## Screening crystals of three elements for a target effective electron mass

r2SCAN calculations in GPAW, one candidate at a time, are used to find which of 13 crystals of three elements reaches an effective electron mass of 0.437 mₑ within 0.040 mₑ. Previously calculated band gaps of the candidates are given below.

```
candidate         structure  band gap (eV)
KSnSb                P6_3mc          0.574
NaInSe2               I-42d          1.948
RbPbCl3    cubic perovskite          2.385
LuYO3                  R-3c          3.692
ScAlN2                P-6m2          2.247
Na2HgO2              I4/mmm          2.082
NaBiF6                  R-3          3.999
NaLi2P              Heusler          1.937
Al4As3P                Pmm2          1.675
CsRbSe               P4/nmm          2.179
ScTaO4                 P2_1          3.650
K5CuSe3               P-62m          0.895
CsLi3S2               P-3m1          3.082
```

For crystals of three elements, earlier results link a larger band gap mostly to a larger effective electron mass. This guides the selection.

The calculation begins with CsRbSe and yields 0.342 mₑ. Since the value lies below the target, we turn to RbPbCl3, whose band gap is larger at 2.385 eV. It gives 0.278 mₑ. The step to RbPbCl3 went the wrong way, showing that the band gap is not all that counts. We continue. To raise the result, the next candidate has a larger band gap: CsLi3S2 at 3.082 eV, yielding 0.443 mₑ. This crystal fulfils the requirement, and the search is complete after three runs.